The thickness of a film with (100) faces at which the electron affinity of HfO2 (P4_2/nmc) reaches 1.74 eV, within 0.02 eV, is sought by calculations with HSE06@PBE in GPAW 26.7.0. Structural relaxation had been carried out separately, with PBE, prior to these calculations. Runs are restricted to 3.6, 7.2, 10.8 and 14.4 Å.

The first run, at 10.8 Å, gives 1.50 eV. The value lies below the target. To establish the direction, a further run is made at 7.2 Å, which gives 1.60 eV. The change was in the right direction but too small. A further step to 3.6 Å is made and gives 1.75 eV. This is within the tolerance, and the search ends after three runs.

All runs are reported below in the sequence in which they were performed.

| thickness (Å) | electron affinity (eV) |
|---|---|
| 10.8 | 1.50 |
| 7.2 | 1.60 |
| 3.6 | 1.75 |